This entry looks for the biaxial strain in the (0001) plane at which K2TaNbO6 (R3m) has a band gap of 2.437 eV, within 0.020 eV. The runs use PBE in GPAW. The choice of setting is limited to 0, +1.5, +3 and +4.5 %.

The first run, at 0 %, gives 2.306 eV. The first run sat at the edge of the available settings. It came out too low. Settings on only one side are left to try. The run with +1.5 % gives 2.442 eV. The search ends here, after two runs. The result is within the tolerance. Interpolation between the runs puts an exact value of 2.437 eV at about +1.44 %.